### Adjusting thickness of a film with (100) faces to reach a chosen mean nearest-neighbour distance for VO2 (rutile)

This search looks for the thickness of a film with (100) faces giving VO2 (rutile) a mean nearest-neighbour distance of 1.8003 Å, with a tolerance of 0.0030 Å. Each run is a PBE calculation in Quantum ESPRESSO. For reference, the available settings are 4.6, 6.9, 9.2 and 11.5 Å, and no others.

At 9.2 Å the calculation returns 1.8390 Å.

The value is above the target. With only one point the direction is unknown, so we try 4.6 Å, which gives 1.7986 Å. This is within tolerance, so the answer is 4.6 Å, giving 1.7986 Å against a target of 1.8003 Å. In all, two runs were needed.